This search aims to find the pressure at which Sc2TaNbO8 (Pnc2) attains a lattice parameter a of 4.93 Å, to within 0.01 Å, using r2SCAN calculations in VASP. Runs were possible at 0, 4, 8, 12 and 16 GPa and at no other settings, which limits the question to these points.

The first run, at 12 GPa, gives 4.95 Å. The value so far was too high. Because pressure usually shortens the lattice parameters, the next run used 16 GPa, which gave 4.93 Å. This lies within the tolerance, so the search ends here.